# The biaxial strain in the (0001) plane at which In2Fe3 (R-3m) reaches a target volume per atom

The question here is which biaxial strain in the (0001) plane sets the volume per atom of In2Fe3 (R-3m) to 15.47 Å³, within 0.02 Å³, and we answer it with PBEsol calculations in VASP 6.6.1. Only the settings -0.5, 0, +0.5 and +1 % are open to calculation.

Our first run uses -0.5 % and returns 15.13 Å³.

The value so far is too low. Since stretching a crystal usually gives it more volume, the next run moves to +0.5 %, which gives 15.36 Å³.

The last two runs, joined by a straight line, point to about +0.98 %. At +1 %, the nearest available setting, the result is 15.48 Å³.

This is close enough to the target of 15.47 Å³, which ends the search after three runs.

The table below lists every run described above in the order in which it was made.

| strain (%) | volume per atom (Å³) |
|---|---|
| -0.5 | 15.13 |
| 0.5 | 15.36 |
| 1 | 15.48 |